Using PBEsol in the unnamed plane-wave code, we compute the band gap of 12 crystals of space group Cm one by one until a candidate reaches 1.000 eV within 0.070 eV. All candidates come with a known mean atomic mass, given in the following table.

| candidate | mean atomic mass (u) |
|---|---|
| SiGe4Sn3 | 84.3 |
| ScAl2GaO6 | 26.5 |
| YGa3N4 | 44.3 |
| B2AsN | 27.6 |
| Ta2As3P | 102.9 |
| Al3In2As2P3 | 55.3 |
| Al2GaInSb2AsP | 73.5 |
| CrRh10W | 105.4 |
| B4As3P | 37.4 |
| Hf2CoNiPt2Si4 | 97.7 |
| ZnCdTeSe | 96.1 |
| GaIn4Sb2P3 | 86.5 |

The choice of candidates follows a trend seen in earlier results for crystals of space group Cm. In these, a higher mean atomic mass usually comes with a smaller band gap.

For SiGe4Sn3, the first candidate, the calculation gives 0.000 eV.

To bring the value up, we move to Al3In2As2P3, which has a lower mean atomic mass (55.3 u). Its result is 0.969 eV.

This crystal fulfils the criterion, which concludes the search.